Using PET-MAD-S 1.6 in UPET 0.3.1, we search for the strain along [0001] under uniaxial stress that gives ZnHgS2 (P3m1) a volume per atom of 22.707 Å³, within 0.010 Å³. At settings other than -1.6, -0.8, 0, +0.8 and +1.6 %, no runs could be done.

The search begins at 0 %, and the result there is 22.656 Å³. Up to this point the value was too low. It is known that stretching a crystal usually gives it more volume, so the search moved to +1.6 % and obtained 22.767 Å³.

A linear estimate from the last two runs puts the target at about +0.74 %, so the next run is at +0.8 %, the nearest setting available. It gives 22.708 Å³. This result, 22.708 Å³ at +0.8 %, lies close enough to 22.707 Å³, and the search stops here.